## Search over biaxial strain in the (001) plane for the wanted strain normal to the plane of W3MoO12 (Pmm2)

This part of the work searches over biaxial strain in the (001) plane for W3MoO12 (Pmm2) until its strain normal to the plane matches -0.778 % to within 0.200 %, using PBEsol calculations in the unnamed plane-wave code. Only -1.6, -0.8, +0.8 and +1.6 % are open to us as settings for the runs.

Starting from -0.8 %, we get 0.833 %.

So far the result is too high. Since a crystal that is stretched in a plane usually gets thinner across it, we moved to +0.8 % next, and that gave -0.709 %.

That result falls inside the tolerance, which completes the search.